Finding the biaxial strain in the (001) plane that gives NiPt3Si4 (Pmc2_1) a set volume per atom

At which biaxial strain in the (001) plane does NiPt3Si4 (Pmc2_1) reach a volume per atom of 14.774 Å³, within 0.020 Å³? SevenNet-l3i5 calculations in SevenNet answer this. Runs are possible only at -1.5, -0.75, 0, +0.75 and +1.5 %.

At -1.5 %: 14.426 Å³.

So far the value is too low, and stretching a crystal usually gives it more volume. This points to -0.75 %, giving 14.505 Å³.

A linear estimate puts the target at about +1.80 %, so +1.5 % is next and gives 14.781 Å³.

This matches 14.774 Å³ within the tolerance. The search ends after three runs.